I wanted one of 11 crystals with the wurtzite structure with a minimum optical phonon frequency of 299 cm⁻¹, within 10 cm⁻¹. The candidates were calculated one by one with PET-OMAD-S+D3(BJ) in UPET. These are the mean nearest-neighbour distance values from earlier calculations, one per candidate:

<table>
<tr><th>candidate</th><th>mean nearest-neighbour distance (Å)</th></tr>
<tr><td>AlAs</td><td>2.433</td></tr>
<tr><td>GaAs</td><td>2.424</td></tr>
<tr><td>InAs</td><td>2.608</td></tr>
<tr><td>InP</td><td>2.520</td></tr>
<tr><td>AlN</td><td>1.880</td></tr>
<tr><td>BN</td><td>1.553</td></tr>
<tr><td>GaSb</td><td>2.610</td></tr>
<tr><td>GaN</td><td>1.935</td></tr>
<tr><td>InSb</td><td>2.786</td></tr>
<tr><td>CdSe</td><td>2.606</td></tr>
<tr><td>InN</td><td>2.145</td></tr>
</table>

Earlier results for crystals with the wurtzite structure show that a larger mean nearest-neighbour distance mostly goes with a lower minimum optical phonon frequency, so that's a useful guide for picking the next candidate.

Starting with InP, the calculated minimum optical phonon frequency is 50 cm⁻¹. Too low means going to a smaller mean nearest-neighbour distance. For AlN (mean nearest-neighbour distance 1.880 Å) the result is 225 cm⁻¹. Going by a straight line through the last two results, the target sits at roughly 1.609 Å in mean nearest-neighbour distance. Next is BN (1.553 Å), the closest match left, at 447 cm⁻¹. After three runs, I have to report that the search came up empty. The results and the search rule both point to a mean nearest-neighbour distance somewhere between 1.553 Å and 1.880 Å, and there's no untried candidate in that interval. AlN's value of 225 cm⁻¹ was the nearest we got.